Which of 10 crystals that contain oxygen has a density of 6.689 g/cm³, within 0.100 g/cm³? Candidates are calculated one after another with PBE, run in VASP. Each candidate's mean atomic mass is known from the start. The values are as follows.

| candidate | mean atomic mass (u) |
|---|---|
| LiTaGeO5 (Pnma) | 42.6 |
| HfV3O8 (Pmm2) | 38.3 |
| Ca8Bi3SbO2 (Amm2) | 78.7 |
| Sr2HfSnO6 (P4/mmm) | 56.8 |
| ZrTiS2O2 (Cmmm) | 39.2 |
| K2CO3 (C2/c) | 23.0 |
| AlInCu2O4 (Imm2) | 41.6 |
| Na5Ag3O4 (I4/mmm) | 41.9 |
| ScGa3B4O12 (R32) | 24.5 |
| ZrNbPb2O6 (I4mm) | 69.5 |

Among crystals that contain oxygen, a higher mean atomic mass has mostly gone with a higher density in earlier results. The choice is guided by this.

1. ScGa3B4O12 is calculated first. Its density comes out as 4.203 g/cm³.
2. The value lies below the target. A higher mean atomic mass is therefore sought, and LiTaGeO5, at 42.6 u, gives 5.612 g/cm³.
3. The last two results, joined by a straight line, point to a mean atomic mass of about 56.4 u. Nearest among those left is Sr2HfSnO6 (56.8 u), which gives 6.725 g/cm³.

This crystal is the one sought, and the search ends.